This section searches 13 films with (100) faces for an ionisation energy of 7.69 eV, within 0.10 eV. Each candidate is calculated in turn with PBE in GPAW 26.7.0. The following table gives the mean nearest-neighbour distance of each candidate. The values come from earlier calculations.

| candidate | crystal structure | film | mean nearest-neighbour distance (Å) |
|---|---|---|---|
| BaZnPF(100) | P4/nmm | 8.3 Å | 2.48 |
| Al2AsP(100) | P-4m2 | 13.9 Å | 2.41 |
| GeSnO4(100) | I-4m2 | 3.9 Å | 1.88 |
| Ga5Sb4As(100) | Imm2 | 6.5 Å | 2.61 |
| BaClF(100) | P4/nmm | 4.4 Å | 2.74 |
| Al4GaAs5(100) | Imm2 | 4.1 Å | 2.42 |
| Al2Ga2InSb5(100) | Imm2 | 8.9 Å | 2.70 |
| Li3PSe4(100) | I-42m | 14.9 Å | 2.34 |
| SiGeN2O(100) | P2_1 | 14.5 Å | 1.71 |
| SnSiO4(100) | I-4 | 8.0 Å | 1.70 |
| PbSbBrO2(100) | I4mm | 3.9 Å | 2.31 |
| CsGaS2(100) | C2/c | 10.7 Å | 2.60 |
| ZnCd2Te3(100) | I-4m2 | 9.1 Å | 2.72 |

Among films with (100) faces, a larger mean nearest-neighbour distance mostly goes with a lower ionisation energy. The search uses this to pick candidates.

The first candidate is PbSbBrO2(100). Its ionisation energy comes out as 5.68 eV.

This result is too low. A crystal with a smaller mean nearest-neighbour distance is therefore next. This is SnSiO4(100), with a mean nearest-neighbour distance of 1.70 Å. It gives 8.37 eV.

A straight line through the last two results puts the target at a mean nearest-neighbour distance of about 1.85 Å. Among the remaining candidates, GeSnO4(100) comes nearest, at 1.88 Å. It gives 7.64 eV.

The target of 7.69 eV is reached within the tolerance. This crystal is the answer, found after three runs.